Finding the biaxial strain in the (0001) plane that gives AlBN2 (P3m1) a chosen minimum direct gap

The task is to find the biaxial strain in the (0001) plane at which AlBN2 (P3m1) has a minimum direct gap of 5.153 eV, within 0.010 eV, using LDA in FLEUR MaX-R8.1. Before these calculations, all structures had been relaxed with PBEsol. Calculations are available only at -0.75, 0, +0.75 and +1.5 %.

The search starts at 0 %, which gives 5.128 eV. A second run is needed to find the direction, as the value is too low. At +0.75 % it gives 5.045 eV. The last step went the wrong way, so the next run is at -0.75 %, on the other side. It gives 5.181 eV. The target of 5.153 eV falls between the results for the adjacent settings -0.75 % and 0 %, and neither is within the tolerance. Interpolation gives about -0.35 %. Of the settings available, 0 % is closest, with 5.128 eV.